The task: among 14 crystals that contain cadmium, find a crystal with a transverse speed of sound of 1.594 km/s, within 0.020 km/s. SIESTA with PW91 calculates one candidate after another.

The known mean atomic mass of all candidates appears in the following table.

```
candidate	mean atomic mass (u)
Cd3TeSeS (P3m1)	95.98
Cd2SeS (R3m)	83.96
CdTe (zinc blende)	120.00
CdHgS2 (P3m1)	94.28
CdSe (wurtzite)	95.69
CdS (zinc blende)	72.23
Mg2CdSb2 (P-3m1)	80.91
MgCdTe2 (P3m1)	97.98
CdO (rock salt)	64.20
HgCdTe2 (P3m1)	142.05
ZnCd2Se3 (I-4m2)	87.85
ZnCd2Te3 (I-4m2)	112.17
Cd2SeS (P3m1)	83.96
CdSe (zinc blende)	95.69
```

Earlier results for crystals that contain cadmium guide the search. In these crystals, the transverse speed of sound is mostly lower when the mean atomic mass is higher.

The search starts with CdO, whose transverse speed of sound comes out as 2.595 km/s. The result lies above the target. We therefore turn to ZnCd2Te3, whose mean atomic mass of 112.17 u is higher, and obtain 1.430 km/s. A straight line through the last two results puts the target at a mean atomic mass of about 105.42 u. Among the crystals left, MgCdTe2 comes nearest with 97.98 u, and it gives 1.593 km/s. This crystal is therefore the one the search looks for.